Pressure and the mean nearest-neighbour distance of Sr2TiBr2N2 (I4/mmm)

For Sr2TiBr2N2 (I4/mmm), the pressure is sought that gives a mean nearest-neighbour distance of 2.357 Å to within 0.006 Å. Each setting is evaluated with SevenNet-l3i5+D3(BJ) in SevenNet. Because the runs were restricted to 0, 5, 10, 15 and 20 GPa, intermediate settings are not considered here.

The first run, at 0 GPa, gives 2.456 Å. Given that pressure usually brings the atoms closer together, and that the present value is too high, the setting 5 GPa follows. Its result is 2.419 Å. A straight line through the last two runs reaches the target at about 13.4 GPa. The nearest available setting is 15 GPa, which gives 2.356 Å. In total three runs were needed, as this result falls within the tolerance.